At what pressure does the change in volume per atom of SiGe (P-6m2) reach -1.1 %, to within 0.1 %? We answer this with calculations using PBE in GPAW 26.7.0. We are restricted to the settings 0.5, 1, 1.5 and 2 GPa, since runs are possible at these and at no others.

The opening run is made at 2 GPa, and it returns -2.5 %. With the first run made at a limit of the range and its value too low, settings on only one side are left for consideration. 1 GPa is selected next. The result is -1.3 %. The last step went the right way but not far enough, so we go further, to 0.5 GPa. This gives -0.7 %. The neighbouring settings 0.5 GPa and 1 GPa give results on either side of the target of -1.1 %, and neither is within the tolerance. Of the two, 1 GPa comes closer, with -1.3 %. If the result varied linearly between them, the target would be reached at about 0.83 GPa.